### Tuning the density of LaFeAsO (P4/nmm) by varying the pressure

At what pressure does the density of LaFeAsO (P4/nmm) reach 7.30 g/cm³, to within 0.02 g/cm³? We answer this with calculations using PBEsol in VASP. The set of available settings is limited to 0, 1.5, 3 and 6 GPa.

The first calculation is made at 0 GPa and gives 7.11 g/cm³.

At this stage the value is too low. We know that pressure raises the density, so we move to 3 GPa and obtain 7.31 g/cm³.

As this falls within the tolerance, we stop the search, having made two runs in total.